**Selection of a crystal with a given minimum direct gap from crystals that contain phosphorus**

The question is which of 13 crystals that contain phosphorus has a minimum direct gap of 0.832 eV, within 0.080 eV. The minimum direct gap is calculated for one candidate at a time with PBE in CP2K.

Values of formation energy, known for each candidate from previous calculations, are summarised in the following table.

| candidate | formation energy (eV/atom) |
|---|---|
| Al2In3As4P (Cm) | −0.3501 |
| Ga4As3P (R3m) | −0.3769 |
| Lu2TaPO8 (Cm) | −2.7989 |
| AlGaIn2P4 (Cm) | −0.3964 |
| Al3AsP2 (P3m1) | −0.5968 |
| Ga3AsP2 (I-4m2) | −0.4137 |
| Al4Ga3As3P4 (R3m) | −0.5160 |
| Na3P (P6_3/mmc) | −0.3379 |
| AlGaIn2P4 (P3m1) | −0.3813 |
| AlBPN (Pmc2_1) | −0.5905 |
| Al5Sb2P3 (R3m) | −0.4004 |
| BaCa2AsP (P4mm) | −1.0668 |
| Sr2ZnP2 (Ibam) | −0.9612 |

Previous calculations on crystals that contain phosphorus mostly show a smaller minimum direct gap for those with a higher formation energy. The search was guided accordingly. For Lu2TaPO8, the first candidate, a minimum direct gap of 3.326 eV is calculated. The value lies above the target, and a candidate with a higher formation energy is taken: Na3P (−0.3379 eV/atom), which gives 0.411 eV. The linear estimate from the last two results is a formation energy of about −0.6933 eV/atom. The remaining candidate nearest to that is Al3AsP2, at −0.5968 eV/atom, and it gave 2.343 eV. Fitting a straight line to the last two results gives a formation energy of about −0.3943 eV/atom. So AlGaIn2P4 (Cm) is next, at −0.3964 eV/atom. Its result is 1.047 eV. Following a straight line through the last two results, a formation energy of about −0.3632 eV/atom should fit. Al2In3As4P, with −0.3501 eV/atom, is the nearest remaining and gives 0.459 eV. The value lies below the target, and a candidate with a lower formation energy is taken: AlGaIn2P4 (P3m1) (−0.3813 eV/atom), which gives 0.616 eV. Search outcome: no match. According to the guiding rule and the values computed so far, the wanted crystal should have a formation energy in the range −0.3964 eV/atom to −0.3813 eV/atom. No candidate left untested falls within this range. The closest value, 1.047 eV, was given by AlGaIn2P4 (Cm).